I tried to determine the strain along [100] under uniaxial stress at which Sc2AlInN4 (C2/m) reaches a volume per atom of 11.318 Å³, allowing a deviation of 0.008 Å³. All runs were done with PET-OMat-S in UPET 0.3.1. The settings available to me were 0, +0.8, +1.6 and +2.4 %, and no others.

For a starting point I chose 0 %. This gave 11.150 Å³. The value so far was too low. Since stretching a crystal usually gives it more volume, I moved to +0.8 %, which gave 11.205 Å³.

A linear estimate from the last two runs put the target at about +2.44 %. I could not use that value exactly, so I ran +2.4 % instead and obtained 11.319 Å³. Because this result is within the tolerance of the target, I did not need any further runs.

The table below lists all of my runs in the order I made them.

| strain (%) | volume per atom (Å³) |
|---|---|
| 0 | 11.150 |
| 0.8 | 11.205 |
| 2.4 | 11.319 |